# How the share of Sc replaced by Al can be chosen to give Sc5InN6 (C2/m) a required lattice parameter b

Our question concerns Sc5InN6 (C2/m): for which share of Sc replaced by Al is its lattice parameter b equal to 4.478 Å, within a tolerance of 0.020 Å? We answer it by calculation, using VASP 6.6.1 with r2SCAN. The available settings are limited to 0, 40, 60, 80 and 100 %, and the answer must be sought among these.

To begin with, we try 100 %, and the result is 4.194 Å. With the first run at an end of the range and its result too low, the remaining candidates lie on one side. 80 % is run next and gives 4.325 Å. Assuming a straight line through the two most recent points, we expect the target at about 57 %. The run at 60 %, the nearest available setting, gives 4.355 Å. We moved the right way, but not far enough. The next run is therefore at 40 %, further on, and gives 4.472 Å. This is within the tolerance of the target, so the search ends here after four runs.

The following table summarizes the runs discussed so far, arranged in the sequence in which they were performed.

\begin{tabular}{lr}
\hline
share replaced (\%) & b (Å) \\
\hline
100 & 4.194 \\
80 & 4.325 \\
60 & 4.355 \\
40 & 4.472 \\
\hline
\end{tabular}